**Screening films with (11-20) faces for a wanted electron affinity**

Among 10 films with (11-20) faces, we search for one with an electron affinity of 3.85 eV within 0.08 eV, calculating each candidate separately with LDA in CP2K. All structures used here had first been relaxed with PBEsol.

The band gap of each candidate is known from earlier calculations and is listed in the table below.

```json
[
  {"candidate": "ScAlIn2As4(11-20)", "crystal structure": "P3m1", "film": "10.6 Å", "band gap (eV)": 1.1},
  {"candidate": "ZnGeN2(11-20)", "crystal structure": "R3m", "film": "9.5 Å", "band gap (eV)": 0.3},
  {"candidate": "Si2GeSn(11-20)", "crystal structure": "P3m1", "film": "6.1 Å, H-capped", "band gap (eV)": 1.8},
  {"candidate": "Ga5As2P3(11-20)", "crystal structure": "R3m", "film": "3.9 Å", "band gap (eV)": 1.6},
  {"candidate": "GaInS3(11-20)", "crystal structure": "R3c", "film": "12.7 Å", "band gap (eV)": 1.3},
  {"candidate": "AlInSbN(11-20)", "crystal structure": "P3m1", "film": "3.9 Å", "band gap (eV)": 1.5},
  {"candidate": "GaIn2As3(11-20)", "crystal structure": "P3m1", "film": "6.3 Å", "band gap (eV)": 0.3},
  {"candidate": "InBP2(11-20)", "crystal structure": "R3m", "film": "3.6 Å", "band gap (eV)": 1.1},
  {"candidate": "CdTe(11-20)", "crystal structure": "wurtzite", "film": "4.6 Å", "band gap (eV)": 2.4},
  {"candidate": "AlGa3As3P(11-20)", "crystal structure": "R3m", "film": "9.9 Å", "band gap (eV)": 0.7}
]
```

Among films with (11-20) faces, a larger band gap has mostly come with a smaller electron affinity in earlier results. The search used this to decide which candidate to try.

The first candidate is Si2GeSn(11-20), and its electron affinity comes out as 3.19 eV. Since the value is too low, the next candidate is GaInS3(11-20), with a smaller band gap of 1.3 eV. Its result is 5.32 eV. A linear estimate from the last two results points to a band gap of about 1.6 eV. The closest remaining candidate is Ga5As2P3(11-20), with 1.6 eV, which gives 3.89 eV. The search stopped here, since this crystal gives the required value within the tolerance.